# Finding the biaxial strain in the (0001) plane at which Fe2Ni (CdI2 type) reaches a target in-plane stress

Which biaxial strain in the (0001) plane gives Fe2Ni (CdI2 type) an in-plane stress of -7.1 GPa? We accept results within 0.6 GPa. The calculations use UPET with PET-OMat-S. The available settings are -2, -1, +1 and +2 %. Runs at any other setting are not possible.

The first run, at -1 %, gives -3.4 GPa.

So far the result is too high. Because more stretching needs more tensile stress, the next setting is -2 %. It gives -7.0 GPa. This meets the target. At -2 %, the value is -7.0 GPa. The search took two runs.